The maximum gap near the Fermi level across germanium-doped crystals and how to hit a target

The aim here is to find, among 10 germanium-doped crystals, one with a maximum gap near the Fermi level of 2.73 eV to within 0.10 eV. Each candidate is calculated in turn using PBEsol in VASP.

Each candidate's distance to the site's neighbours has been calculated before, and the values are gathered here.

```
candidate	crystal structure	defect	mean distance to neighbours (Å)
SiN2	Pa-3	Ge-doped, cell of 24 atoms	1.97
ZnSiN2	R3m	Ge-doped, −1.2% biaxial strain in the (0001) plane, cell of 28 atoms	2.22
Hf3N4	I-43d	Ge-doped, cell of 28 atoms	2.51
AlBiO3	R3c	Ge-doped, cell of 40 atoms	2.22
Al2GaSb3	I-4m2	Ge-doped, cell of 30 atoms	2.47
Al2O3	R-3c	Ge-doped, cell of 40 atoms	2.06
Al2GaBP4	Pmm2	Ge-doped, cell of 32 atoms	2.43
Al2GaN3	Cm	Ge-doped, cell of 36 atoms	1.94
Al4BSbAs4	Cm	Ge-doped, cell of 30 atoms	2.55
ZnSnO3	R3c	Ge-doped, cell of 40 atoms	1.95
```

The choice is guided by earlier results for germanium-doped crystals: those whose distance to the site's neighbours is larger mostly have a maximum gap near the Fermi level that is smaller.

Our first calculation, for Ge-doped ZnSiN2, yields 1.09 eV.

That is too low, so we turn to a crystal with a smaller distance to the site's neighbours: Ge-doped ZnSnO3, whose distance to the site's neighbours is 1.95 Å. It gives 1.20 eV.

The last result is too low, which points to a crystal with a smaller distance to the site's neighbours. For Ge-doped Al2GaN3, with 1.94 Å, we get 3.04 eV.

No untried candidate has a distance to the site's neighbours between 1.94 Å and 1.95 Å, which is where the results so far and the search rule place the wanted crystal. The search therefore ends here without a hit, with Ge-doped Al2GaN3 closest at 3.04 eV.